Searching crystals that contain sodium for a target elastic constant C33

This search goes through 9 crystals that contain sodium looking for an elastic constant C33 of 30.4 GPa, within 6.0 GPa. We run SevenNet-l3i5 in SevenNet on one candidate at a time.

From previous calculations we know the formation energy for every candidate. Here they are:

```
candidate      structure  formation energy (eV/atom)
Na4SrCS            P-6m2                      0.0399
Na2OsSe4           P-62m                     -0.3945
NaLiSe2         P6_3/mmc                     -0.8339
NaLiTi4O6          P-3m1                     -2.5019
Ba6Na2BiSbO12        R-3                     -2.1803
NaEuCd2           P4/mmm                     -0.1853
Na2HCl              R-3m                     -0.9645
NaBeAs          P6_3/mmc                     -0.4064
NaLiTa2O6            R32                     -2.6559
```

Earlier results for crystals that contain sodium show that those with a higher formation energy mostly have a lower elastic constant C33. We use this to guide the choice.

Starting with NaLiSe2, we get an elastic constant C33 of 47.3 GPa.

Too high. Going to a higher formation energy, we tried NaBeAs (-0.4064 eV/atom) and got 49.4 GPa.

Contrary to the rule of thumb, NaBeAs took us further from the target. Clearly the formation energy doesn't decide everything, and the search goes on. To bring the value down to the target, we chose a crystal with a higher formation energy, namely NaEuCd2 at -0.1853 eV/atom. The result is 22.9 GPa.

Going by a linear estimate from the last two results, the target lies at a formation energy of about -0.2479 eV/atom. The best match left is Na2OsSe4 at -0.3945 eV/atom, giving 33.4 GPa.

This crystal meets the target of 30.4 GPa, which completes the search.